# Uniaxial stress of CrSi2 (P6_222) as a function of strain along [0001] under uniaxial stress

Which strain along [0001] under uniaxial stress brings the uniaxial stress of CrSi2 (P6_222) to −3.973 GPa? We accept results within 0.400 GPa. Each run is done with VASP 6.6.1 at the r2SCAN level. The list of possible settings is fixed: -1, -0.5, +0.5 and +1 %. Runs at other settings are not possible.

We start at −0.5 %. The result is −2.088 GPa.

So far the result is too high. From physics, more stretching needs more tensile stress. The next setting is chosen on the side this points to. −1 % gives −4.247 GPa. This matches −3.973 GPa within the tolerance. No further runs are needed.